This section finds the biaxial strain in the (001) plane at which the mean nearest-neighbour distance of Na2GeO3 (Cmc2_1) comes to 1.9312 Å, within 0.0030 Å, using calculations with PET-OMat-S in UPET 0.3.1. Calculations are available only at -3, -1.5, 0, +1.5 and +3 %.

The search begins at 0 %, which gives 1.9484 Å. So far the value is too high. It is known that stretching a crystal usually moves its atoms apart, and this points to -3 % as the next setting. The calculation there gives 1.9186 Å.

A linear estimate from the two latest runs gives about -1.7 %. Running at -1.5 %, the closest available setting, yields 1.9324 Å. This meets the target: at -1.5 % the value is 1.9324 Å, close enough to 1.9312 Å. The search took three runs.